# Locating the share of Zn replaced by Cd that yields a desired longitudinal speed of sound for ZnS (zinc blende)

This section locates the share of Zn replaced by Cd at which the calculated longitudinal speed of sound of ZnS (zinc blende) equals 4.47 km/s, within 0.06 km/s. All runs use PBEsol in Quantum ESPRESSO. The accessible settings are restricted to 0, 25, 50, 75 and 100 %.

We start at 100 % and obtain 4.19 km/s.

The opening run at the edge of the range produced a value that is too low. With one side excluded, the search continues at 75 %, which yields 4.43 km/s.

The search is complete after two runs, since this value matches the target within the tolerance.